TiSi2 (Fddd): the pressure at which a target lattice parameter a is reached

The lattice parameter a of TiSi2 (Fddd) is to be brought to 4.738 Å, within 0.003 Å, by choice of the pressure. Runs at several settings are calculated with PBE in VASP. No settings other than 0, 2, 4 and 6 GPa are accessible for the runs.

The first run is made at 0 GPa, and 4.804 Å is obtained.

It is known that pressure usually shortens the lattice parameters. With the current value too high, the search was therefore moved to 4 GPa, which gave 4.759 Å.

About 5.9 GPa is obtained as a linear estimate from the last two runs. 6 GPa is the nearest setting available, and 4.739 Å is found there.

With this, the target of 4.738 Å is met within the tolerance, and the search is ended.